Finding the pressure that gives AlP (zinc blende) a chosen lattice parameter a

For AlP (zinc blende), the question is at which pressure the lattice parameter a reaches 5.485 Å, within 0.009 Å. Calculations with GFN1-xTB in tblite 0.8.0 answer it one run at a time. Only the following settings can be computed: 0, 2, 4, 6 and 8 GPa.

The first run, at 0 GPa, gives 5.561 Å. The value so far is too high. Since pressure usually shortens the lattice parameters, the next setting to try is 2 GPa, on the side this points to. It gives 5.512 Å. Drawing a straight line through the two most recent results points to about 3.1 GPa. We take the closest setting, 4 GPa, and get 5.468 Å. No available setting hits the target. The neighbouring settings 2 GPa and 4 GPa bracket 5.485 Å, yet both results miss it by more than the tolerance allows. The nearest is 4 GPa, which gives 5.468 Å, and a linear estimate between them places the target at roughly 3.2 GPa.